The aim is to find the share of Ni replaced by Cd for which NiO (single layer) has a lattice parameter a of 2.76 Å, to within 0.03 Å. Calculations with PBE, carried out in Quantum ESPRESSO 7.5, serve this purpose. The set of permitted settings comprises 0, 25, 50 and 100 % and nothing beyond these.

The first run, at 50 %, gives 2.98 Å. As the value is too high and the direction of change is not yet known, a second run at 100 % is performed, with a result of 3.17 Å. The value moved away from the target. The direction is therefore reversed, and a run at 0 % produces 2.70 Å. As the target falls between the results for 0 % and 50 %, the next calculation is performed at 25 %, an intermediate setting. It returns 2.83 Å. The settings 0 % and 25 % are adjacent among those available, and the target of 2.76 Å lies between their results, yet neither result falls within the tolerance. The closer of the two is 0 %, with 2.70 Å. Linear interpolation between the two results places the target at about 12 %.